We need the share of Al replaced by In that brings the mean nearest-neighbour distance of ScAl3 (Cu3Au type) to 2.8762 Å, within 0.0100 Å. Runs are made with PBEsol in VASP 6.6.1. Results can be obtained only for 0, 33.3, 66.7, 83.3 and 100 %.

We begin at 66.7 % and get 3.0574 Å. That is too high. One run does not show which way to go, so a second run is made at 83.3 %. It gives 3.1047 Å. By a straight line through the last two results, the target lies at about 3 %. Closest setting: 0 %. It gives 2.8806 Å. The target was 2.8762 Å. This result is within the tolerance, so the search stops.

For reference, each run is listed below in sequence.

| share replaced (%) | mean nearest-neighbour distance (Å) |
|---|---|
| 66.7 | 3.0574 |
| 83.3 | 3.1047 |
| 0 | 2.8806 |